# Setting the formation energy of Ga3AlAs4 (Pm) by varying the share of Ga replaced by In

The task is to find the share of Ga replaced by In at which Ga3AlAs4 (Pm) has a formation energy of -0.2329 eV/atom, to within 0.0050 eV/atom. Each run uses PBEsol in VASP. Runs can only be done at 0, 16.7, 50, 83.3 and 100 %. Nothing in between is available.

The search begins at 50 %, with a result of -0.2767 eV/atom. The value is below the target. To find the direction, a second run is made at 16.7 %, giving -0.3090 eV/atom. A straight line through the two latest runs crosses the target at about 95 %. The run at 100 %, nearest to this, gives -0.2359 eV/atom. This lies within the tolerance, and the search ends.